## Screening crystals of space group C2/m for a target shear modulus

We looked for a crystal with a shear modulus of 65.53 GPa, give or take 2.00 GPa, among 8 crystals of space group C2/m. Candidates were calculated one by one with SevenNet-l3i5 in SevenNet 0.13.0.

Earlier calculations give the mean nearest-neighbour distance of each candidate, listed below.

```
candidate,mean nearest-neighbour distance (Å)
CoNiAu2Sn4,2.64
Ca2HfTeO6,2.14
Al2Ga2GeO8,1.86
Mg6CdHgF16,2.03
Pb7Se2S5,3.01
Bi8TeSe3O8,2.53
Sc4In3N7,2.26
La4B2O5,1.90
```

Since earlier results for crystals of space group C2/m show a larger mean nearest-neighbour distance mostly going with a lower shear modulus, the search follows that pattern when choosing candidates.

First up is Al2Ga2GeO8. Its shear modulus comes out at 85.55 GPa.

Since that is too high, we pick Ca2HfTeO6, whose mean nearest-neighbour distance is larger at 2.14 Å. Its result is 64.72 GPa.

This crystal is the one we were after, and the search ends.